Which of the crystals of space group I4mm has the wanted maximum zone-centre phonon frequency without LO shift?

We have 9 crystals of space group I4mm. We look for one with a maximum zone-centre phonon frequency without LO shift of 449.02 cm⁻¹, within 10.00 cm⁻¹. Each candidate is calculated separately with SevenNet-0, using SevenNet.

From earlier calculations, each candidate has a known volume per atom. The table gives them.

| candidate | volume per atom (Å³) |
|---|---|
| Sr2ScS3F | 24.6 |
| SnPbSO2 | 16.8 |
| BaLaInO4 | 16.4 |
| BaTa2Al2Pb3O12 | 12.7 |
| LaYMgO4 | 13.1 |
| LaYCdO4 | 15.3 |
| SrTi2PbO6 | 13.0 |
| CdCu2GeO4 | 12.2 |
| SnPbSeO2 | 18.0 |

What do earlier results tell us? For crystals of space group I4mm, the maximum zone-centre phonon frequency without LO shift is mostly lower when the volume per atom is larger. We pick candidates with this in mind. First we calculate LaYCdO4. This gives 649.10 cm⁻¹. Too high. We move to a larger volume per atom and choose Sr2ScS3F (24.6 Å³). This gives 325.71 cm⁻¹. The value is below the target. The next candidate should have a smaller volume per atom. We take SnPbSeO2, whose volume per atom is 18.0 Å³. The result is 480.72 cm⁻¹. Summary of the search. Lower bound on the volume per atom: 18.0 Å³. Upper bound: 24.6 Å³. Both bounds follow from the results so far and the search rule. Untried candidates in this range: none. Closest result: SnPbSeO2, with 480.72 cm⁻¹.